This entry searches 11 crystals of space group R3m that contain selenium for one with an effective hole mass of 0.25 mₑ, within 0.02 mₑ. Candidates are calculated one by one with r2SCAN in VASP 6.6.1.

Minimum direct gap for each candidate, from earlier calculations:

```
candidate,minimum direct gap (eV)
Zn2Hg2SeS3,0.567
Zn5Te4Se,1.174
AlCdSbSe,0.883
MgCd3Se2S2,1.357
Mg3Cd2Se2S3,2.382
Mg6CdTe4Se3,1.782
Zn2TeSe,1.039
VCu3SeS3,1.480
ZnAlAsSe,2.003
Zn3CdSe3S,1.683
GaCdSbSe,0.556
```

In earlier data on crystals of space group R3m that contain selenium, candidates whose minimum direct gap is larger mostly also have an effective hole mass that is larger. The next pick relies on this.

Run 1 is Zn2Hg2SeS3. Its effective hole mass comes out as 0.22 mₑ. The result is below the target. AlCdSbSe has a larger minimum direct gap (0.883 eV) and is tried next. It gives 0.21 mₑ. The rule of thumb fails for AlCdSbSe. Its result lies further from the target. Other things than the minimum direct gap matter too. Search continues. Since the value falls short of the target, Zn2TeSe is chosen next for its larger minimum direct gap of 1.039 eV. Result: 0.24 mₑ. This is the one that was looked for, with the target of 0.25 mₑ met.